Target: in-plane stress of Ni2Ge (P6_3/mmc) at −9.0 GPa ± 0.9 GPa. Variable: biaxial strain in the (0001) plane. Method PET-MAD-S 1.6, program UPET. Runs are available only at -2, -1, +1 and +2 %.

Run 1, at −1 %: −4.5 GPa.

−2 % was chosen next because more stretching needs more tensile stress and the value so far is too high. It gives −9.1 GPa.

This is within the tolerance around the target of −9.0 GPa, so the search ends here after two runs.